The task is to find which of 12 films that contain tin has an ionisation energy of 7.4 eV, within 0.1 eV. The ionisation energy is computed with r2SCAN in VASP, one candidate at a time. For each candidate we already have the band gap from previous calculations, as listed here:

```
candidate        crystal structure             film  band gap (eV)
Rb2SnBr6(111)                Fm-3m            6.1 Å          2.187
SnSiO4(010)               P2_12_12            9.8 Å          2.492
SnS2(110)                    I-42d            6.1 Å          1.445
Sn4PbTe4Se(100)             I4/mmm            8.8 Å          0.646
SnSeS(110)                    Imma            5.3 Å          1.267
BaAg2SnS4(010)                I222            3.6 Å          2.402
Mg2Sn(111)            antifluorite           11.8 Å          0.481
SnTe(001)                rock salt            9.4 Å          0.442
Si2GeSn(11-20)                 R3m  8.3 Å, H-capped          1.434
Ge2SnN4(010)                P2_1/m            8.0 Å          0.494
CdSnP2(110)                  I-42d            6.3 Å          0.757
Sn3TeSe2(100)                 Immm            8.7 Å          0.619
```

Earlier results for films that contain tin show that those with a larger band gap mostly have a higher ionisation energy. We use this to guide the choice of the next candidate.

The first candidate is Rb2SnBr6(111), and its ionisation energy comes out at 6.7 eV. That is below the target, so the next candidate should have a larger band gap: SnSiO4(010), whose band gap is 2.492 eV. It gives 7.4 eV. That result is within the tolerance, so this crystal is the one sought.